Exercise: tuning the Fermi velocity of Sc (hcp) through the pressure

Our target is a Fermi velocity of 2.79 ×10⁵ m/s for Sc (hcp), with a tolerance of 0.02 ×10⁵ m/s. The quantity to vary is the pressure. Calculations are done with r2SCAN in Quantum ESPRESSO 7.5. Before these calculations, all structures had been relaxed with PBEsol. Runs are possible only at the settings 0, 2, 4 and 6 GPa.

The first run is at 0 GPa. It gives 2.53 ×10⁵ m/s. A first result below the target at the outermost setting leaves only one direction open. The search therefore turns to 2 GPa and finds 2.64 ×10⁵ m/s. The linear estimate is 4.7 GPa. Of the available settings, 4 GPa is nearest. It yields 2.75 ×10⁵ m/s. That step was in the right direction, but too short. The next run is at 6 GPa. It yields 2.85 ×10⁵ m/s. The settings 4 GPa and 6 GPa are neighbours. The target 2.79 ×10⁵ m/s lies between their results. Neither result is within the tolerance, however. The closer of the two is 4 GPa, with 2.75 ×10⁵ m/s. A straight line between the two results reaches the target at about 4.8 GPa.